We next determine the share of Co replaced by Pt that gives CoNiPd2 (R3m) a volume per atom of 13.0 Å³, within 0.1 Å³, through a series of PBEsol calculations in the unnamed code. Runs are available at 0, 25, 50, 75 and 100 % and at no other settings.

Our first calculation was done at 0 %. It yields 12.7 Å³. Because the first run was already at a limit of the range and came out too low, the remaining choices all fall on one side. 50 % was next in line and produced 13.3 Å³.

Following a straight line through the two most recent runs, we expect the target around 25 %. At 25 %, the nearest available setting, we obtain 13.0 Å³. The result falls within the tolerance, so this setting is the one we keep.